Calculations with GLLB-SC in GPAW 26.7.0 were run one candidate at a time to find which of 12 crystals of two elements had an effective hole mass of 0.20 mₑ, within 0.03 mₑ. Before these calculations, the structures were relaxed with PBE. The minimum direct gap of each candidate was already known from earlier calculations and is listed below.

\begin{tabular}{lr}
\hline
candidate & minimum direct gap (eV) \\
\hline
B6As (R-3m) & 3.7 \\
GeO2 (Pbcn) & 3.3 \\
Li3Sb (Fm-3m) & 3.3 \\
AlAs (zinc blende) & 3.1 \\
CdS (P6\_3mc) & 2.3 \\
GaP (wurtzite) & 2.1 \\
Y2O3 (P-3m1) & 7.6 \\
ZrO2 (Pbcn) & 7.4 \\
AlP (zinc blende) & 4.6 \\
ZnS (P6\_3mc) & 3.5 \\
Si13Ge3 (Cm) & 1.3 \\
Hf3N4 (Fd-3m) & 2.6 \\
\hline
\end{tabular}

The choice of the next candidate followed earlier results for crystals of two elements, in which a larger minimum direct gap was mostly accompanied by a larger effective hole mass.

The search began with ZrO2. Its effective hole mass was calculated as 2.63 mₑ. The result was above the target, and we moved to a smaller minimum direct gap with Si13Ge3 (1.3 eV), which gave 0.21 mₑ. This was the crystal we had been looking for, and the search ended there.